### Finding the biaxial strain in the (111) plane that gives SrSnO3 (cubic perovskite) a target band gap

For SrSnO3 (cubic perovskite), find the biaxial strain in the (111) plane that gives a band gap of 2.593 eV, within 0.040 eV. Method HSE03, program VASP. Structures were relaxed beforehand with HSE06. Runs are possible only at -1.5, 0, +1.5 and +3 %.

At 0 % the result is 2.887 eV.

The value is above target. One run does not show which way to go, so +3 % is tried next, giving 2.256 eV.

By a linear estimate the target lies at about +1.4 %. Next run at +1.5 %, the nearest setting: 2.586 eV.

The target of 2.593 eV is met within tolerance, so the search stops here.